Which of 13 crystals of two elements has a density of 5.81 g/cm³, within 0.20 g/cm³? You calculate the density for one candidate at a time with LDA in CP2K.

Here is the known mean atomic mass of each candidate.

```
candidate,mean atomic mass (u)
La3Al (Cu3Au type),110.9
MoO3 (P2_1/m),36.0
CdSe (P3_121),95.7
HgSe (zinc blende),139.8
ZrS2 (I4_1/amd),51.8
ZnCu (P4/mmm),64.5
Al4Ag (I4/m),43.2
MnS2 (Fd-3m),39.7
SnC (P-6m2),65.4
SnO2 (P6_3/mmc),50.2
Si2Ge (I4/mmm),42.9
ScN (rock salt),29.5
ScCd (CsCl type),78.7
```

Past results for crystals of two elements guide the search. In these crystals a higher mean atomic mass mostly means a higher density.

The search begins with MnS2. The calculation yields a density of 4.01 g/cm³.

The result lies below the target. You move to a higher mean atomic mass and pick ScCd (78.7 u), which yields 6.40 g/cm³.

From a linear estimate, the target sits at a mean atomic mass of about 69.1 u. SnC, with 65.4 u, is the nearest candidate left and gives 5.90 g/cm³.

The value is close enough to 5.81 g/cm³, so this crystal is the answer.